**Biaxial strain in the (0001) plane and the minimum optical phonon frequency of Ti (hcp)**

At which biaxial strain in the (0001) plane does the minimum optical phonon frequency of Ti (hcp) reach 124.16 cm⁻¹, within 0.40 cm⁻¹? Calculations with PBE in the unnamed code answer this. The available settings are -2.4, -1.6, -0.8 and 0 %. No others can be used.

At 0 %, the first run yields 132.97 cm⁻¹. The search started from an extreme setting. That run gave a value that was too high. All remaining settings therefore lie on one side. The next choice was -1.6 %, which gave 127.65 cm⁻¹. The last two runs define a straight line. It meets the target near -2.65 %. The nearest setting we can use is -2.4 %, which gives 124.33 cm⁻¹. This matches the target within the tolerance, so the search ends after three runs.